Question: which biaxial strain in the (110) plane brings the density of GaN (zinc blende) to 6.40 g/cm³, within 0.01 g/cm³? We use r2SCAN+D3(BJ) calculations in VASP to find out. Only the settings -3, -2, -1 and 0 % can be used for the runs.

At 0 %, the first run gives 6.13 g/cm³.

With −1 % we get 6.22 g/cm³. We chose this setting because the last value was too low and stretching a crystal usually lowers its density.

From the last two runs, a straight line points to about −3.0 %. We use −3 %, the nearest available setting. The result is 6.39 g/cm³.

We are close enough to 6.40 g/cm³ now, so we stop. In total we made three runs.

Here are all the runs, listed in the order in which they were done.

```
strain (%)	density (g/cm³)
0	6.13
-1	6.22
-3	6.39
```